Matching a wanted substitution energy within point defects in crystals that contain germanium

The 8 point defects in crystals that contain germanium are searched for a substitution energy of 1.409 eV, within 0.100 eV, by calculating one candidate at a time with SevenNet-l3i5 in SevenNet 0.13.0. The change in volume per atom of each candidate is known from earlier calculations:

```
candidate   crystal structure                                                               defect  change in volume (%)
SiGeN2O                    Cc                                            H-doped, cell of 30 atoms                  1.40
Si5Ge3                   P3m1   Sb-doped, −3% biaxial strain in the (0001) plane, cell of 32 atoms                  1.14
Co4Si3Ge                   R3                                           Ni-doped, cell of 32 atoms                  0.29
SiGe6                    R-3m                                           As-doped, cell of 42 atoms                  0.25
Si7Ge3                   Imm2                                            C-doped, cell of 30 atoms                 -4.04
SiGe                   P2_1/m  As-doped, −1.2% biaxial strain in the (001) plane, cell of 32 atoms                  0.13
Sc2Ge2O7                 C2/m                                           In-doped, cell of 33 atoms                  2.73
Ti2Pt2SiGe                R3m                                            P-doped, cell of 24 atoms                 -0.01
```

In earlier results for point defects in crystals that contain germanium, the substitution energy is mostly higher where the change in volume per atom is larger. Candidates are chosen accordingly.

1. For As-doped SiGe6, the first candidate, the substitution energy is 0.218 eV.
2. The result is too low, so H-doped SiGeN2O follows, with a larger change in volume per atom of 1.40 %. It yields 4.299 eV.
3. A straight line through the last two points calls for a change in volume per atom of about 0.59 %. Ni-doped Co4Si3Ge, whose change in volume per atom is 0.29 %, comes nearest and gives 0.275 eV.
4. To bring the value up, Sb-doped Si5Ge3 with a larger change in volume per atom (1.14 %) is calculated next: 0.906 eV.

Search ended without a match after four runs. From the results and the search rule, the wanted crystal should have a change in volume per atom between 1.14 % and 1.40 %, but no untried candidate falls in that range. Closest result: Sb-doped Si5Ge3, at 0.906 eV.